The question is at which biaxial strain in the (001) plane the band gap of GaInP2 (P-4m2) reaches 0.68 eV, within 0.01 eV. Calculations with rev-vdW-DF2 in VASP 6.6.1 answer it. Calculations are available only at -1.5, 0, +1.5 and +3 %, so the answer must be chosen from these settings.

A first calculation at 0 % yields 0.74 eV. The value is above the target. As a single point gives no direction, the next run is at +1.5 %, which yields 0.68 eV. This meets the target of 0.68 eV within the tolerance, and no further runs are needed.